### Finding a crystal with a given effective hole mass among crystals that contain potassium

Which of 11 crystals that contain potassium has an effective hole mass of 1.459 mₑ, within 0.060 mₑ? We calculate the effective hole mass for one candidate at a time, with r2SCAN in GPAW 26.7.0. Here is the band gap of each candidate, as known from earlier calculations.

| candidate | band gap (eV) |
|---|---|
| K3Cu3As2 (R-3m) | 1.460 |
| Rb2KAsF6 (Fm-3m) | 4.974 |
| K2CuSb (Cmcm) | 1.336 |
| KInTe2 (I4/mcm) | 1.359 |
| KNbSe3 (R3m) | 0.339 |
| K3IO (Pm-3m) | 1.615 |
| K2LiLuCl6 (R-3m) | 5.736 |
| K3BiCl6 (Fm-3m) | 4.444 |
| K2AgSbS4 (Fddd) | 1.941 |
| CsKAl2F8 (P-4m2) | 7.546 |
| CsKPtC2 (P2/m) | 0.811 |

The choice follows a trend from earlier results for crystals that contain potassium: a larger band gap mostly comes with a larger effective hole mass.

The first candidate is K2LiLuCl6. Its effective hole mass comes out as 1.621 mₑ.

Too high. Rb2KAsF6 has a smaller band gap, 4.974 eV. Its result is 2.088 mₑ.

Against expectation, Rb2KAsF6 takes us further from the target. Other factors besides the band gap matter. We keep searching. We need a lower value, so we move to a smaller band gap. K3BiCl6 has 4.444 eV and gives 1.642 mₑ.

We need a lower value, so we move to a smaller band gap. K2AgSbS4 has 1.941 eV and gives 1.577 mₑ.

Above the target. Next comes K3IO, with a smaller band gap of 1.615 eV. It gives 1.421 mₑ.

This is the crystal we are looking for, so the search ends.